The question here is at which share of In replaced by Pb the distance to the site's neighbours of In5SbAs4 (Cm) reaches 2.760 Å, within 0.006 Å. We answer it with PET-MAD-S 1.6+D3(BJ) calculations in UPET 0.3.1. Only a fixed set of settings is available for runs, namely 0, 6.67, 10 and 20 %.

We start at 6.67 % and get 2.725 Å. The value is too low, but one run does not show the direction. We try 0 % next and get 2.640 Å. A straight line through the last two runs reaches the target at about 9.4 %. The nearest available setting is 10 %, which gives 2.737 Å.

The last step went the right way but not far enough, so we go further, to 20 %. It gives 2.763 Å. With that, the result is inside the tolerance and no further runs are needed. Interpolating between the runs, we would expect exactly 2.760 Å at about 18.85 %.